The task is to find the biaxial strain in the (010) plane that brings the density of Zn4TeSeS2 (Pmm2) to 4.89 g/cm³, within 0.01 g/cm³. Calculations with Stillinger-Weber in LAMMPS 22 Jul 2025 answer it. At present the workflow accepts just the settings -3, -2, -1 and 0 %.

We start at -3 % and get 5.01 g/cm³.

The last run leaves the value too high. It is known that stretching a crystal usually lowers its density. Accordingly, the next run takes -1 %, giving 4.89 g/cm³. This lies within the tolerance, and the search closes after two runs.